We have 9 crystals that contain phosphorus and want the one whose band gap is 1.58 eV, within 0.09 eV. Each candidate gets its own HSE06 calculation in VASP 6.6.1, one after another. The starting point is a set of structures relaxed with r2SCAN, a different method from the one behind these results.

Here is the mean atomic mass for each candidate, known before we start:

| candidate | structure | mean atomic mass (u) |
|---|---|---|
| Ga3AsP2 | P3m1 | 57.67 |
| AlIn3P4 | P-43m | 61.92 |
| Na2Mg2SbP | P4mm | 41.22 |
| AlGa2In2P5 | C222 | 55.09 |
| Ti4Sb2AsP | P2/m | 67.61 |
| In2AsP | Ima2 | 83.88 |
| Hg2GeSnAsP3 | P1 | 95.05 |
| Cs2TiPCl | P-6m2 | 76.02 |
| Zn4AsPH2O10 | P1 | 29.41 |

We lean on earlier results for crystals that contain phosphorus here, which show that those with a higher mean atomic mass mostly have a smaller band gap. Our first pick is Zn4AsPH2O10. It comes out at 4.78 eV. We're above the target, so we pick Cs2TiPCl, whose mean atomic mass of 76.02 u is higher. That gives 0.00 eV. Following a straight line through the last two results lands at a mean atomic mass near 60.61 u. AlIn3P4, at 61.92 u, is the nearest remaining match, and it gives 2.06 eV. Drawing a straight line through the last two points, the target should sit near a mean atomic mass of 65.21 u. The closest remaining candidate is Ti4Sb2AsP, at 67.61 u, which gives 0.00 eV. We were aiming for 1.58 eV, and combining everything computed so far with the rule we searched by, the wanted crystal should have a mean atomic mass between 61.92 u and 67.61 u. The trouble is that no untried candidate lies in that range. Across four runs, the closest value was 2.06 eV, for AlIn3P4.